We ask at which biaxial strain in the (001) plane the density of Al2O3 (C2/m) reaches 3.69 g/cm³, within 0.01 g/cm³. revPBE+D3(BJ) calculations in CP2K 2026.2 answer this. Calculations are available only at -2, -1, 0, +1 and +2 %.

The search begins at 0 %, with a result of 3.64 g/cm³.

So far the value is too low. The next setting is -1 %, chosen because stretching a crystal usually lowers its density. It gives 3.69 g/cm³. It matches the target of 3.69 g/cm³ within the tolerance. No further runs are needed.